Among 13 crystals that contain tellurium, we seek a minimum direct gap of 0.89 eV, allowing a deviation of 0.04 eV. Calculations with HSE06@PBE in GPAW proceed one candidate at a time. A relaxation with PBE precedes these calculations and fixes the crystal structures.

For every candidate the mean atomic mass is already known. The table gives it.

| candidate | structure | mean atomic mass (u) |
|---|---|---|
| InSb3Te4Se2 | Cm | 114.8 |
| TeSe2 | P4_32_12 | 95.2 |
| ZnBeTeS | R3m | 58.5 |
| Pb8Te3Se3S2 | Pmm2 | 146.3 |
| Ge2Bi2Te4S | Cm | 122.9 |
| Li3SbTe4 | I-42m | 81.6 |
| Li3PTe4 | I-42m | 70.3 |
| MgCd2Te3 | P3m1 | 105.3 |
| Ge2SnTe2S | Cm | 91.9 |
| Zn6SnTe6Se | Cm | 96.8 |
| Na6TeSCl2 | C2 | 36.9 |
| GaTlTeSe | P4/mbm | 120.2 |
| Bi2Sb2Te5Se | Pm | 137.8 |

The choice of the next candidate follows a trend seen in earlier results for crystals that contain tellurium: a higher mean atomic mass mostly comes with a smaller minimum direct gap.

For MgCd2Te3, our first candidate, the calculation yields 1.68 eV.

Since the result exceeds the target, the next candidate has a higher mean atomic mass. We take Pb8Te3Se3S2 (146.3 u) and find 0.83 eV.

From a linear estimate through the last two points, the target requires a mean atomic mass near 143.4 u. The nearest remaining candidate is Bi2Sb2Te5Se, at 137.8 u, which gives 0.84 eV.

This result is too low, so we turn to a crystal with a lower mean atomic mass: Ge2Bi2Te4S, whose mean atomic mass is 122.9 u. It gives 0.44 eV.

The rule of thumb fails for Ge2Bi2Te4S, whose result lies further from the target. The mean atomic mass therefore does not determine everything, and we carry on. Since the result falls short of the target, the next candidate has a lower mean atomic mass. We take InSb3Te4Se2 (114.8 u) and find 0.90 eV.

The result meets the target of 0.89 eV, so this crystal is the one sought.